Among 11 crystals of four elements, I looked for a minimum direct gap of 2.09 eV to within 0.05 eV, calculating one candidate at a time with PBE+D3(BJ) in GPAW 26.7.0. Here is the formation energy of each candidate, as found in earlier calculations.

```json
[
  {"candidate": "HfTiN2Cl2", "structure": "Pmm2", "formation energy (eV/atom)": -1.7262},
  {"candidate": "HfTiGe2O8", "structure": "Pmm2", "formation energy (eV/atom)": -2.2836},
  {"candidate": "Mg2CdSn3O6", "structure": "P4mm", "formation energy (eV/atom)": -1.5074},
  {"candidate": "TiSn4Se2S8", "structure": "P3m1", "formation energy (eV/atom)": -0.6587},
  {"candidate": "ScTa2BiSe8", "structure": "P2", "formation energy (eV/atom)": -0.8069},
  {"candidate": "Mo3TeSe4S", "structure": "Cm", "formation energy (eV/atom)": -0.6599},
  {"candidate": "SrGeCO", "structure": "P3m1", "formation energy (eV/atom)": -0.7678},
  {"candidate": "ScBi2SbTe6", "structure": "Cm", "formation energy (eV/atom)": -0.4356},
  {"candidate": "W2Mo2Se3S5", "structure": "Pm", "formation energy (eV/atom)": -0.8524},
  {"candidate": "Nb2BiSbCl16", "structure": "C2", "formation energy (eV/atom)": -1.2350},
  {"candidate": "Bi3SbTe5Se", "structure": "Pm", "formation energy (eV/atom)": -0.2111}
]
```

Among crystals of four elements, earlier results suggest that a higher formation energy mostly goes with a smaller minimum direct gap. That gave me a way to choose. I began with HfTiN2Cl2 and got 0.98 eV. Since the value is too low, I chose HfTiGe2O8, with a formation energy of -2.2836 eV/atom, which is lower. The result is 2.11 eV. With this, the search is over: this crystal is the one I was after.